Among 12 crystals that contain tungsten, one with a longitudinal speed of sound of 5.664 km/s is sought. The tolerance is 0.050 km/s. Candidates are calculated one after the other with EAM in LAMMPS 22 Jul 2025.

Known values of the mean atomic mass for the candidates are these.

```
candidate        mean atomic mass (u)
TaW6Mo (R-3m)                   172.5
Ti2NiW (P4/mmm)                  84.6
Pt4W (I4/m)                     192.8
Ta2W2Mo (Fmm2)                  165.1
TaW2Mo (Cmm2)                   161.1
Ta2WMo2 (C2/m)                  147.5
TaWMo4 (Cmme)                   124.8
W3Mo4 (C2/m)                    133.6
AgW3 (P2/m)                     164.8
TaWMo4 (Cmmm)                   124.8
Ta3W (Fm-3m)                    181.7
Ta2W4Mo (R-3m)                  170.5
```

Earlier results for crystals that contain tungsten show a trend. Those with a higher mean atomic mass mostly have a lower longitudinal speed of sound. This guides the choice. The rule applies only to crystals that contain tungsten. A first calculation for Ta3W gives 4.344 km/s. This lies below the target. The search moves to a lower mean atomic mass. The candidate is TaWMo4 (Cmme) (124.8 u), and it gives 5.684 km/s. This is the crystal sought. The search is complete.